**Setting the density of Zn5CdO6 (P3m1) by adjusting the pressure**

The aim is to find the pressure at which the density of Zn5CdO6 (P3m1) equals 6.006 g/cm³ to within 0.030 g/cm³. I use PET-OMat-S calculations carried out with UPET. Only the settings 0, 4, 8, 12 and 16 GPa could be computed, so the answer has to be chosen from among them.

A first calculation at 0 GPa results in 5.654 g/cm³. At this point my result was too low. It is known that pressure raises the density, so the next setting I chose was 4 GPa, and it yielded 5.835 g/cm³. Following a straight line through the last two runs, the target should lie near 7.8 GPa. The nearest available setting, 8 GPa, gives 5.998 g/cm³. The result agrees with 6.006 g/cm³ within the tolerance, which concluded the search. In total I made three runs.

The following table collects these runs in the order I made them.

```
pressure (GPa)  density (g/cm³)
0                         5.654
4                         5.835
8                         5.998
```